For FeNiB2 (Amm2), we look for the thickness of a film with (010) faces that brings the density of states near the Fermi level to 0.757 states/eV per atom, to within 0.010 states/eV per atom, using PBE calculations in VASP. The available settings are limited to 4.4, 5.8, 7.3 and 8.8 Å.

Run one is at 5.8 Å and comes out at 0.632 states/eV per atom.

Since the result is below the target and one run cannot show the way, the next run is at 4.4 Å. It comes out at 0.752 states/eV per atom.

Close enough to 0.757 states/eV per atom, so no further runs are needed.